At which biaxial strain in the (0001) plane does the minimum direct gap of MgCl2 (R-3m) reach 5.447 eV, within 0.020 eV? This is answered with PBE+D3(BJ) calculations in VASP 6.6.1. The available settings are limited to 0, +1, +2 and +3 %.

First run, at 0 %: 5.583 eV. Run one sat at the edge of the available settings and came out too high. With one side left to search, +2 % is next. Result: 5.298 eV. By a linear estimate the target lies at about +1.0 %. The next run is at the nearest available setting, +1 %: 5.439 eV. The target is 5.447 eV, and this result is within tolerance. The search ends after three runs.